The task is to find, among 13 crystals of space group Pm, one whose density of states near the Fermi level is 0.226 states/eV per atom within 0.010 states/eV per atom. Candidates are calculated one by one with LDA, using Quantum ESPRESSO. Geometries were taken from an earlier relaxation with PBEsol. As a guide, the known mean atomic mass of each candidate is collected in the table that follows.

```
candidate    mean atomic mass (u)
TiPd2IrSi4                     71
Pt4Si3Ge                      117
Co3NiC2                        43
Ni4Si3Ge                       49
CoNi3Ge4                       66
Ti3VSi4                        38
Ni3PtSi4                       60
NiPd3Ir2Si3                    94
TiNiSiGe                       52
Ni2AuPtSi4                     78
Ni3PdSi2Ge2                    60
PtIr2RuSi4                     99
Pd2PtIrSi4                     89
```

Among crystals of space group Pm, a higher mean atomic mass has mostly gone together with a lower density of states near the Fermi level in earlier results, and the search makes use of this. A first calculation, for TiPd2IrSi4, yields a density of states near the Fermi level of 0.288 states/eV per atom. Since the value exceeds the target, the search moves to Pd2PtIrSi4, whose mean atomic mass of 89 u is higher. Its result is 0.227 states/eV per atom. This crystal is the one sought, and the search ends after two runs.